The question considered is which strain along [001] under uniaxial stress brings the volume per atom of Ge2N2O (Cmc2_1) to 14.350 Å³, with a tolerance of 0.020 Å³. It is answered by PET-OMat-S calculations in UPET 0.3.1. The search is restricted to the computed settings, namely -1.2, 0, +1.2 and +2.4 %.

The run at 0 %, the first of the series, gives 14.295 Å³. As stretching a crystal usually gives it more volume, and the value obtained so far was too low, the search continued with +2.4 %. The result was 14.517 Å³. With the target enclosed by the runs at 0 % and +2.4 %, the next calculation is at +1.2 %, which gives 14.364 Å³. As the result falls within the tolerance, the search is complete.